Setting the biaxial strain in the (0001) plane for a given minimum direct gap of SiC (wurtzite)

The minimum direct gap of SiC (wurtzite) is to be brought to 3.55 eV, within 0.02 eV, by choice of the biaxial strain in the (0001) plane. Runs at several settings are calculated with PBE+D3(BJ) in VASP. The crystal structures had been relaxed with PBE before these calculations. No settings other than 0, +1, +2 and +3 % are accessible for the runs.

A first run at 0 % gives 3.94 eV. Too high a value was returned by the first run, made at an extreme setting. This left settings on a single side, of which +1 % was taken next. It gave 3.81 eV. Linear estimation from the last two runs points to about +3.0 %, so +3 % is used as the nearest setting. This yields 3.55 eV. Since the tolerance is satisfied, the search stops at this point, after three runs.